**Screening crystals of 5 elements for a given transverse speed of sound**

Which of 8 crystals of 5 elements has a transverse speed of sound of 2.96 km/s, within 0.06 km/s? We calculate the transverse speed of sound one candidate at a time with MACE-MPA-0 in MACE.

The table below lists the mean atomic mass of each candidate, which is already known:

| candidate | structure | mean atomic mass (u) |
|---|---|---|
| CsRbAgAsCl6 | F-43m | 61.39 |
| Al2In4B2SbAs7 | Amm2 | 73.82 |
| Zn4Cd2Te2SeS3 | Cm | 76.39 |
| Li2Ga2SiGe3O12 | P1 | 29.56 |
| Cd2Bi2S4IBr | Cm | 97.78 |
| Ti3Ag2P6TeO24 | R3 | 29.35 |
| CaCu2GeSe2S2 | C2 | 57.73 |
| LuYSc2Ta4O16 | C2 | 55.57 |

Candidates are chosen using a trend seen in earlier results for crystals of 5 elements. Those with a higher mean atomic mass mostly show a lower transverse speed of sound.

The calculation for CsRbAgAsCl6, the first candidate, yields a transverse speed of sound of 1.50 km/s. This is too low, so the next candidate has a lower mean atomic mass: Ti3Ag2P6TeO24, with 29.35 u. It gives 3.36 km/s. A straight line through the last two results puts the target at a mean atomic mass of about 36.24 u. Of the remaining candidates, Li2Ga2SiGe3O12 comes nearest (29.56 u), and it gives 2.97 km/s. This crystal falls within the tolerance and is therefore the match. The search took three runs.